Effect of pressure on the lattice parameter a of Ga2Cu2Se3S (C2)

We want the pressure at which Ga2Cu2Se3S (C2) has a lattice parameter a of 12.109 Å, to within 0.010 Å. The runs below use PET-OMat-S+D3(BJ) in UPET. Only the settings 0, 1, 2, 3 and 4 GPa can be used here, so any value in between has to be judged from these runs.

At 1 GPa, the result is 12.141 Å. The current value is too high, and pressure usually shortens the lattice parameters. This points to 2 GPa as the next setting. The run gives 12.087 Å. The search ends without a match. Settings 1 GPa and 2 GPa are adjacent and bracket the target of 12.109 Å, yet both miss the tolerance. Of the two, 2 GPa comes closest with 12.087 Å. Interpolating linearly between them puts the target at roughly 1.6 GPa.